A survey of crystals that contain iron for a target longitudinal speed of sound

The question is which of 15 crystals that contain iron has a longitudinal speed of sound of 5.7 km/s, to within 0.1 km/s. The longitudinal speed of sound is calculated for one candidate at a time with SevenNet at the SevenNet-0 level. The table below lists the volume per atom of each candidate, taken from calculations carried out previously.

```
candidate,structure,volume per atom (Å³)
YFeNi3Pt,P-6m2,14.9
LiFeSnO4,I-4m2,11.7
Ti2GaFeCo2,Cmcm,13.0
MnFe2CoB2,Cm,8.9
MnFeNi9Pt,P4mm,11.4
KFeF3,cubic perovskite,14.6
Cr3FeCo2O8,R-3m,11.0
MnFeCo2Pt4,Pmm2,13.8
Ti4V4Mn4Fe3Co,I4mm,12.3
Ga2FeCo,Pmc2_1,12.7
VFeCoNi,Pmmm,11.3
MnFe3CoNiPt2,Amm2,12.5
Fe2Sb2O7,C2/m,14.6
Fe2NiPt,Pmmm,12.3
MnFe4W,P6_3mc,11.8
```

The choice is guided by earlier results for crystals that contain iron, in which the longitudinal speed of sound is mostly lower where the volume per atom is larger. Starting with KFeF3, one obtains a longitudinal speed of sound of 4.7 km/s. The value lies below the target, and Ti2GaFeCo2, whose volume per atom of 13.0 Å³ is smaller, is tried next. The result is 5.5 km/s. To raise the result, a candidate with a smaller volume per atom is needed, and Ga2FeCo (12.7 Å³) is calculated next, giving 4.2 km/s. That Ga2FeCo moves the result away from the target indicates that the volume per atom is only a partial guide. The search is continued. The next candidate, Cr3FeCo2O8, has a smaller volume per atom, namely 11.0 Å³, since the last result was too low. Its value is 6.7 km/s. The two most recent results, taken as lying on a straight line, indicate a volume per atom of approximately 11.7 Å³. LiFeSnO4, with 11.7 Å³, is closest to this and yields 5.6 km/s. The result agrees with the target of 5.7 km/s to within the tolerance, so this crystal is the one required.